**Which of the point defects in crystals that contain niobium has the desired change in volume per atom?**

Among 11 point defects in crystals that contain niobium, the search is for a crystal with a change in volume per atom of -0.9 %, allowing 0.2 %. Each candidate's change in volume per atom is computed in turn with r2SCAN+D3(BJ)-ATM in the unnamed code. The following table gives the distance to the site's neighbours for every candidate, taken from earlier calculations.

```
candidate   crystal structure                      defect  mean distance to neighbours (Å)
Nb4P3C                   P3m1                     5.56% S                             2.64
NbInO4                   P2/c  Cd-doped, cell of 24 atoms                             2.24
HfNb3O6                   R-3  La-doped, cell of 40 atoms                             2.34
Nb2O5                    C2/c  Zr-doped, cell of 28 atoms                             2.10
Zr3HfNb2N6              P-6m2                    16.7% Sn                             2.79
NbO                     Pm-3m   S-doped, cell of 24 atoms                             2.31
Mg3Nb6O11               P-3m1  As-doped, cell of 40 atoms                             2.49
LiNbO3                    R-3  Ru-doped, cell of 40 atoms                             1.96
NbMoSe2S2               P-6m2                    5.56% Bi                             2.86
NbSiC2                   P3m1  Ta-doped, cell of 32 atoms                             2.06
NbS2                CdI2 type   N-doped, cell of 27 atoms                             2.00
```

Previous results for point defects in crystals that contain niobium reveal that the distance to the site's neighbours and the change in volume per atom tend to rise together, those with a larger distance to the site's neighbours mostly having a larger change in volume per atom. This helps to narrow the search.

Calculated first, As-doped Mg3Nb6O11 has a change in volume per atom of 3.4 %. The last result lies above the target, which points to a crystal with a smaller distance to the site's neighbours. Ru-doped LiNbO3, at 1.96 Å, produces -0.9 %. That matches the target of -0.9 %, so this crystal is the one being looked for.